Matching a desired maximum zone-centre phonon frequency without LO shift within crystals of three elements

The aim is to identify, from 10 crystals of three elements, a crystal whose maximum zone-centre phonon frequency without LO shift equals 638.1 cm⁻¹ with a tolerance of 20.0 cm⁻¹. Candidates are calculated one after another with PBEsol in VASP.

Previously computed values of the volume per atom are collected for all candidates in the following table.

```
candidate  structure  volume per atom (Å³)
Al3Bi2As        P3m1                28.753
HfCr3N4        Pm-3m                 9.536
TaSiC2           R3m                12.170
LaYO3          P-3m1                14.605
Al5GaP6         P31m                20.415
Cs3AlF6        Fm-3m                19.562
Y3AlO6            R3                12.465
WSiC2         P6_3mc                11.554
ZrZnO3           R3c                11.613
GaCuS2        P4/mmm                15.294
```

Previous results for crystals of three elements reveal an inverse correlation: those with a larger volume per atom mostly exhibit a lower maximum zone-centre phonon frequency without LO shift. This informs the order of evaluation. The initial calculation, for GaCuS2, returns a maximum zone-centre phonon frequency without LO shift of 319.3 cm⁻¹. The result is below the target, so WSiC2, with a smaller volume per atom of 11.554 Å³, is calculated next and gives 781.4 cm⁻¹. The last two results, joined by a straight line, point to a volume per atom of about 12.714 Å³. Among the candidates left, Y3AlO6 is nearest, with 12.465 Å³, and gives 642.3 cm⁻¹. The target is reproduced within the tolerance, and this crystal is accordingly selected.